### Screening crystals of four elements by formation energy

Which of 12 crystals of four elements has a formation energy of −0.782 eV/atom, to within 0.080 eV/atom? The formation energy is calculated with SevenNet-l3i5 in SevenNet, one candidate at a time. Values of mean nearest-neighbour distance for the candidates come from earlier calculations and are given below.

| candidate | structure | mean nearest-neighbour distance (Å) |
|---|---|---|
| Sr4TiRuO8 | Cmmm | 2.126 |
| NiPd3Ir2Si3 | Pm | 2.390 |
| Y2ScGaN4 | R-3m | 2.303 |
| NaLaHf2O6 | P4/mmm | 2.209 |
| Cs2TaNbO6 | Pmm2 | 2.141 |
| MgZn2CdSe4 | P3m1 | 2.531 |
| Nb4BPS2 | P-3m1 | 2.423 |
| KLaRu2Se6 | P4/mmm | 2.644 |
| Ni6Pd2Si3Ge | Pm | 2.325 |
| HfRuPb2O6 | C2/m | 2.138 |
| Mn3CoNiPt | P4mm | 2.543 |
| MgCd2TeO6 | Fm-3m | 2.108 |

Earlier results for crystals of four elements show that those with a larger mean nearest-neighbour distance mostly have a higher formation energy. This guides the choice here, though the rule is drawn from crystals of four elements only.

The search starts with KLaRu2Se6, whose formation energy comes out at −0.664 eV/atom. That is too high, so next comes a crystal with a smaller mean nearest-neighbour distance: Mn3CoNiPt, at 2.543 Å. It gives −0.195 eV/atom. Against the rule of thumb, Mn3CoNiPt ends up further from the target. Clearly mean nearest-neighbour distance is not the only factor. The search goes on. Since the value is too high, Nb4BPS2 is chosen for its smaller mean nearest-neighbour distance of 2.423 Å. Its result is −0.855 eV/atom. This is the crystal that was looked for, so the search ends here.